**Adjustment of strain along [010] under uniaxial stress to reach a specified minimum optical phonon frequency for Si5GeN8 (Pm)**

For Si5GeN8 (Pm), the strain along [010] under uniaxial stress yielding a minimum optical phonon frequency of 150.95 cm⁻¹ to within 0.40 cm⁻¹ is sought. PET-MAD-S 1.6 calculations with UPET 0.3.1 are used for this purpose. The accessible settings were limited to -1.5, 0, +1.5 and +3 %, and no intermediate values were considered.

The search is started at +1.5 %, where 153.26 cm⁻¹ is obtained. The result is too high. Since a single run does not indicate which direction to take, a further calculation at 0 % is made, yielding 155.53 cm⁻¹.

The target is estimated at roughly +3.0 % by a straight line through the last two points. The calculation is performed at the nearest available setting, +3 %, giving 150.92 cm⁻¹. With this value, the target of 150.95 cm⁻¹ is reached within the tolerance after three runs, and the search was stopped.